The target is a strain normal to the plane of 0.68 % for Cr3WO8 (Cmmm), to within 0.10 %. The setting varied is biaxial strain in the (001) plane, and each run uses PBEsol in VASP 6.6.1. The data cover the settings -1.6, -0.8, +0.8 and +1.6 % and no others.

A first calculation at -1.6 % returns 1.34 %. So far the result is too high, and a crystal that is stretched in a plane usually gets thinner across it. The search therefore moves to +0.8 %, which gives -0.60 %. Drawing a straight line through the two latest results puts the target near -0.78 %. At -0.8 %, the nearest setting, the result is 0.64 %. Here the result is close enough to 0.68 % to fall within the tolerance, which ends the search.